### Finding the biaxial strain in the (0001) plane that gives BeCdSeS (P3m1) a chosen minimum direct gap

We want to find the biaxial strain in the (0001) plane at which BeCdSeS (P3m1) has a minimum direct gap of 0.51 eV, with a tolerance of 0.04 eV. To do this, we run PBEsol calculations in GPAW 26.7.0 with local orbitals at several settings. The calculations can only be run at the following settings: -3.6, -2.4, -1.2 and 0 %.

The first run, at 0 %, gives 0.95 eV.

With the starting setting at one extreme and its result too high, the remaining options all lay in one direction. Following that direction, -1.2 % was run next and gave 0.80 eV.

Drawing a straight line through the last two results, we expect the target near -3.5 %. We take the closest setting we can, -3.6 %, and get 0.42 eV.

The results at -3.6 % and -1.2 % bracket the target. A run at -2.4 %, between the two, gives 0.63 eV.

Here the search stops without success. Settings -3.6 % and -2.4 % sit next to each other, and their results fall on either side of 0.51 eV, but neither is close enough. The nearer one is -3.6 %, which gave 0.42 eV. Drawing a straight line between the two results puts the target at roughly -3.1 %.